This section determines the pressure at which the density of Si5Ge2C3 (I-4m2) reaches 3.94 g/cm³, within 0.01 g/cm³. The question is answered by calculations with PBE in VASP 6.6.1. Calculations can be performed only at the following settings: 0, 1.5, 3, 4.5 and 6 GPa.

The starting point is 0 GPa, which gives 3.78 g/cm³. The result so far is too low. The relation that pressure raises the density determines the side on which the search continues, and the calculation at 3 GPa yields 3.86 g/cm³. Drawing a straight line through the two most recent runs gives an estimate of about 6.0 GPa. Of the available settings, 6 GPa lies nearest, and the run there gives 3.94 g/cm³. The target is thereby reached within the tolerance, and the search closes after three runs.